Density of MnFe3 (R-3m) as a function of biaxial strain in the (11-20) plane

For MnFe3 (R-3m), the biaxial strain in the (11-20) plane is varied until the density is within 0.010 g/cm³ of 8.388 g/cm³. All runs use PBEsol in GPAW. No runs are provided outside the set -1, -0.5, 0, +0.5 and +1 %.

Run 1: 0 %, result 8.495 g/cm³. +0.5 % is chosen next. The value so far is too high, and stretching a crystal usually lowers its density. The run with +0.5 % gives 8.442 g/cm³. From the last two points, a straight line predicts the target at about +1.01 %. Running at +1 %, the nearest available value, gives 8.390 g/cm³. That lies within the tolerance, so no further runs are made.

The following table lists every run described above, in order of execution.

| strain (%) | density (g/cm³) |
|---|---|
| 0 | 8.495 |
| 0.5 | 8.442 |
| 1 | 8.390 |